### Tuning the strain normal to the plane of GeSn (I-4m2) by biaxial strain in the (110) plane

At which biaxial strain in the (110) plane does the strain normal to the plane of GeSn (I-4m2) reach -0.69 %, within 0.06 %? Calculations with PBE in GPAW 26.7.0 answer the question. Calculations are available only at -1, -0.5, +0.5 and +1 %.

The first run, at -1 %, gives 0.55 %. The value found up to this point is too high. A crystal that is stretched in a plane usually gets thinner across it, so the search moves to -0.5 %, where the result is 0.27 %.

A straight line through the last two runs reaches the target at about +1.21 %. The nearest available setting is +1 %, which gives -0.66 %. The result is within the tolerance, and with that the search is complete after three runs.